Calculations with revPBE+D3 in SIESTA are made one candidate at a time, to find which of 13 crystals that contain oxygen has a band gap of 4.990 eV, within 0.200 eV. The atoms sit where a prior relaxation with PBEsol placed them.

The table below lists the mean atomic mass of each candidate, known beforehand.

```
candidate	structure	mean atomic mass (u)
MgAl2O4	spinel	20.32
Al2InCu3O6	C2/m	37.95
LiBO2	P2_1/c	12.44
GeO2	rutile	34.88
Si2N2O	Cmc2_1	20.04
InCuO2	R-3m	52.59
InGaZnO4	R3m	44.85
AlCuO2	R-3m	30.63
MgZnAl4O8	F-43m	23.26
ZnAl2O4	spinel	26.19
AlIn2Cu3O6	C2/m	45.27
CaCdS2O8	Amm2	28.72
AlInCdO4	R3m	45.46
```

For crystals that contain oxygen, earlier calculations suggest that the band gap is mostly smaller when the mean atomic mass is higher. The choice of candidates follows that trend. To begin, GeO2 is calculated. Its band gap is 1.387 eV. Since the value is below the target, LiBO2 follows, its mean atomic mass of 12.44 u being lower. It returns 5.943 eV. By a linear estimate from the last two results, the target lies near a mean atomic mass of 17.13 u. The closest remaining candidate is Si2N2O, at 20.04 u, which yields 5.347 eV. A linear estimate aims at a mean atomic mass of about 24.59 u, and MgZnAl4O8, at 23.26 u, is the nearest candidate remaining. It gives 4.630 eV. Joining the last two results with a straight line points to a mean atomic mass of roughly 21.64 u. That makes MgAl2O4, with 20.32 u, the next choice. It returns 5.316 eV. After five runs, the search ends without a match. Judging by the results so far and the rule that steered the search, the crystal being sought should have a mean atomic mass between 20.32 u and 23.26 u, yet none of the untried candidates falls in that range. The nearest result came from MgAl2O4, at 5.316 eV.